The task is to find the strain along [0001] under uniaxial stress at which the minimum direct gap of InAlN2 (P3m1) reaches 0.88 eV, within 0.01 eV. This is determined by calculations with LDA in VASP. The calculations were performed on structures previously relaxed with PBEsol. Permitted settings for the runs: -1.5, -0.75, 0, +0.75 and +1.5 %.

Run 1 at +0.75 % gives 0.95 eV. This is above the target. Since one run does not show which direction to take, a second run is made at -0.75 %. It gives 1.07 eV. A straight line through the last two runs reaches the target at about +1.62 %. The nearest available setting is +1.5 %, which gives 0.88 eV. This is within the tolerance, and the search ends.